# Setting the transverse strain of ZnCdHg2Te4 (Pmm2) by strain along [001] under uniaxial stress

The goal is the strain along [001] under uniaxial stress at which ZnCdHg2Te4 (Pmm2) has a transverse strain of 0.83 %, to within 0.09 %. Each run uses Stillinger-Weber in LAMMPS 22 Jul 2025. Only -2.4, -1.2, +1.2 and +2.4 % are open to calculation.

A first calculation at +1.2 % gives -0.43 %. The value so far is too low. Since a crystal that is stretched in one direction usually shrinks across it, the next setting is -1.2 %. It gives 0.44 %. By a linear estimate, the target lies at about -2.3 %. The closest available setting is -2.4 %, and it gives 0.88 %. This is within the tolerance. The search ends.

The runs, in the order they were carried out, are collected here.

```
strain (%)  transverse strain (%)
1.2                         -0.43
-1.2                         0.44
-2.4                         0.88
```